Using LDA in Quantum ESPRESSO, the biaxial strain in the (0001) plane was adjusted from run to run to bring the mean nearest-neighbour distance of CdHgSeS (P3m1) to 2.5304 Å, within 0.0010 Å. The available settings are limited to -1, 0, +1 and +2 %.

The first run, at +2 %, gives 2.5601 Å. It is known that stretching a crystal usually moves its atoms apart. As the value at this point was too high, 0 % was chosen next and returned 2.5403 Å. A straight line through the last two runs reaches the target at about −1.0 %. The nearest available setting is −1 %, which gives 2.5304 Å. That lies close enough to 2.5304 Å, and the search stops after three runs.